Target: a density of states near the Fermi level of 0.184 states/eV per atom, within 0.030 states/eV per atom. Candidates: 13 films that contain zirconium. Each is calculated with PBE in VASP 6.6.1, one at a time. The table below lists the mean nearest-neighbour distance of each candidate from earlier calculations.

```
candidate        crystal structure                    film  mean nearest-neighbour distance (Å)
ZrTiTa2Si4(100)                  –  7 Å, Zr at the surface                                2.607
Zr2HfN3(001)                I4/mmm                   6.9 Å                                2.226
ZrP2(010)                     Pnma                   3.5 Å                                2.353
ZrSi(100)                     Pnma                   3.5 Å                                2.565
ZrTiCoSi2(100)               I-4m2                   5.7 Å                                2.462
ZrN(001)                 rock salt                   4.6 Å                                2.241
ZrWTe8(100)                   P422                  19.8 Å                                2.873
ZrHfCN(110)                 P4/mmm                   9.2 Å                                2.220
Zr5CN4(110)                 I4/mmm                   4.6 Å                                2.219
Zr4CuHg(101)                P4/mmm                  12.4 Å                                2.956
ZrWN2(11-20)                 P-6m2                   5.5 Å                                2.124
Zr2InNi2(100)               P4/mbm                   7.2 Å                                2.584
ZrNiP2(100)                 P4/nmm                   7.2 Å                                2.392
```

Earlier data on films that contain zirconium show a trend. A larger mean nearest-neighbour distance mostly comes with a higher density of states near the Fermi level. The search begins with ZrTiTa2Si4(100). The calculated density of states near the Fermi level is 0.629 states/eV per atom. Too high. Next is ZrHfCN(110), whose mean nearest-neighbour distance is smaller at 2.220 Å. The result is 0.201 states/eV per atom. That is within the tolerance, so this crystal is the one sought. The search took two runs.